Among 13 crystals of space group P2_1/c, the one with a formation energy of -0.61 eV/atom, within 0.08 eV/atom, is sought. The formation energy is calculated for one candidate at a time, with PBE in GPAW 26.7.0.

Earlier work provides volume per atom for each candidate, as listed in the following table.

```
candidate   volume per atom (Å³)
TiO2                        9.97
Pd2SiGe                    15.84
Rb2SrPbBr6                 39.95
CuAgF4                     14.08
SnSiO4                     10.14
CsGaSe3                    35.61
CuP2                       16.44
HfSnO4                     12.71
BaGa2As2                   26.86
Na2TaSbO6                  11.92
Cs2Se                      46.51
PdPtGe2                    16.72
CsBSe3                     30.93
```

For crystals of space group P2_1/c, earlier results indicate that volume per atom and formation energy mostly rise together. The candidates are chosen with this in mind.

For CuAgF4, taken first, a formation energy of -1.29 eV/atom is found.

The value is too low. The next candidate, BaGa2As2, has a larger volume per atom (26.86 Å³). For it, -0.66 eV/atom is obtained.

This crystal meets the requirement. The search is finished after two runs.